Which pressure gives LuF3 (P-3m1) a lattice parameter a of 3.7149 Å, within 0.0070 Å? To find out, we ran r2SCAN+D4 calculations in VASP 6.6.1 at several settings. Only the settings 0, 4, 8 and 12 GPa were available for the runs.

Starting at 0 GPa, we obtain 3.8119 Å. Because pressure usually shortens the lattice parameters, a result that is too high tells us which side of the range to try next. We therefore choose 8 GPa and obtain 3.7123 Å. The result is close enough to the target of 3.7149 Å, and the search stops after two runs.